We determine the pressure at which SiC (R3m) has a mean nearest-neighbour distance of 1.84 Å. The tolerance is 0.01 Å. Calculations use PBEsol as implemented in Quantum ESPRESSO. Calculations are available only at 0, 5, 10 and 20 GPa.

At 0 GPa, the first calculation yields 1.88 Å. The current result is too high. It is known that pressure usually brings the atoms closer together. This points to 10 GPa, which yields 1.86 Å. The last two runs define a straight line. This line meets the target at about 20.0 GPa. We use 20 GPa, the nearest available setting, and obtain 1.84 Å. This agrees with the target within the tolerance, and the search ends.